# Which biaxial strain in the (001) plane brings AlGa2As2P (Cm) to the wanted volume per atom?

Our target is a volume per atom of 21.599 Å³ for AlGa2As2P (Cm), within 0.050 Å³. We vary the biaxial strain in the (001) plane and calculate each setting with PET-OMAD-S in UPET 0.3.1. We restrict the search to -2, -1, 0, +1 and +2 %, since the setup allows runs at these settings only.

Our first run uses 0 % and returns 21.883 Å³. The current value is too high, and stretching a crystal usually gives it more volume. The next run therefore uses -1 % and returns 21.625 Å³. The value is close enough to 21.599 Å³, so no further runs follow.